## Selection among films that contain aluminium by electron affinity

This section describes a search among 10 films that contain aluminium for one whose electron affinity equals 4.4 eV, within 0.1 eV. Each candidate is calculated individually with PBEsol+D3(BJ) in GPAW 26.7.0. The geometries were taken from an earlier relaxation carried out with PBE. Earlier calculations provide the band gap for every candidate, as summarised in the following table.

| candidate | crystal structure | film | band gap (eV) |
|---|---|---|---|
| AlN(10-10) | wurtzite | 5.4 Å | 2.6 |
| AlGa2As3(100) | Imm2 | 4.1 Å | 1.8 |
| AlP(11-20) | wurtzite | 3.9 Å | 2.2 |
| Al2Ga3As3P2(100) | Imm2 | 4.0 Å | 1.9 |
| Al4GaP5(100) | I-4 | 4.4 Å | 0.7 |
| GaAlN2(11-20) | P3m1 | 9.5 Å | 2.3 |
| AlBAs2(11-20) | R3m | 9.3 Å | 0.4 |
| Li2AlGaO4(010) | C2/m | 7.2 Å | 2.5 |
| AlIn2As2P(010) | Cm | 8.4 Å | 1.3 |
| Al5GaAs4P2(010) | Cm | 18.0 Å | 0.9 |

Earlier results for films that contain aluminium show that those with a larger band gap mostly have a smaller electron affinity. This relation is used to guide the choice of candidates.

Starting with GaAlN2(11-20), the result obtained is 3.6 eV.

Since the result falls short of the target, the next candidate should have a smaller band gap. AlIn2As2P(010), at 1.3 eV, is selected and yields 3.8 eV.

As the result is too low, a candidate with a smaller band gap is taken next. For Al4GaP5(100) (0.7 eV), the calculation gives 5.1 eV.

From the last two results, a linear estimate indicates a band gap of approximately 1.0 eV. The next candidate is therefore Al5GaAs4P2(010) (0.9 eV), with the result 4.4 eV.

The calculation for Al5GaAs4P2(010) yields 4.4 eV, which is within the tolerance. This concludes the search after four runs.